### Biaxial strain in the (010) plane as a means of setting the mean nearest-neighbour distance of NbWMoS6 (Cm)

The question addressed here is what biaxial strain in the (010) plane gives NbWMoS6 (Cm) a mean nearest-neighbour distance of 2.4158 Å, allowing a deviation of 0.0010 Å. It is answered by calculations with PBE+D3(BJ) in VASP 6.6.1. Runs can be carried out at -3, -1.5, 0, +1.5 and +3 % and at no other settings.

At 0 %, the initial calculation yields 2.4094 Å.

So far the value is too low. It is known that stretching a crystal usually moves its atoms apart. The search therefore continues with +3 %, and the result is 2.4190 Å.

A linear estimate from the last two results places the target near +2.0 %, so the next run is made at +1.5 %, yielding 2.4157 Å.

With 2.4157 Å at +1.5 %, the target of 2.4158 Å is met after three runs.